Strain along [010] under uniaxial stress and the volume per atom of Fe2CoNiPd2 (Amm2)

At which strain along [010] under uniaxial stress does the volume per atom of Fe2CoNiPd2 (Amm2) reach 12.85 Å³, within 0.01 Å³? Calculations with PET-OMat-S in UPET answer this. The available settings are -1.5, 0, +1.5 and +3 %. No others can be used.

The search begins at 0 %, with a result of 12.80 Å³. A value that is too low calls for a change of setting. Since stretching a crystal usually gives it more volume, the change went toward +3 %. This gave 12.90 Å³. Drawing a straight line through the last two results gives about +1.5 %. The run at +1.5 %, the nearest setting, yields 12.85 Å³. This is within the tolerance, and the search ends.

The following table gives every run, in the order of calculation.

| strain (%) | volume per atom (Å³) |
|---|---|
| 0 | 12.80 |
| 3 | 12.90 |
| 1.5 | 12.85 |